Calculations with PBEsol+D3(BJ) in VASP were used to determine the biaxial strain in the (110) plane for which LiAlSi (half-Heusler) reaches a strain normal to the plane of 0.8 %, within 0.1 %. Calculations are available only at -2, -1, +1 and +2 %, so the answer is limited to these settings.

Starting at +1 %, we obtain -0.4 %.

So far the result is too low. Because a crystal that is stretched in a plane usually gets thinner across it, the search continued with -1 % and obtained 0.4 %.

From a straight line through the two latest points, the target should lie at about -2.0 %. The closest setting, -2 %, gives 0.8 %.

The target, 0.8 %, is thus reached within the tolerance after three runs, and the search ends.